This section finds the pressure that gives LiScAg2Cl6 (Fm-3m) a band gap of 3.72 eV. The tolerance is 0.01 eV. TASK calculations in GPAW are used. All structures had first been relaxed using r2SCAN. The choice of setting is limited to 0, 1.5, 3, 4.5 and 6 GPa.

We start at 0 GPa. The result is 3.76 eV.

The first run was at an end of the available range, and the result came out too high. This leaves settings on one side only. The next choice is 3 GPa, which gives 3.68 eV.

From a straight line through the last two points, the target lies at about 1.5 GPa. The run at 1.5 GPa gives 3.72 eV.

The result meets the target of 3.72 eV within the tolerance. The search ends after three runs.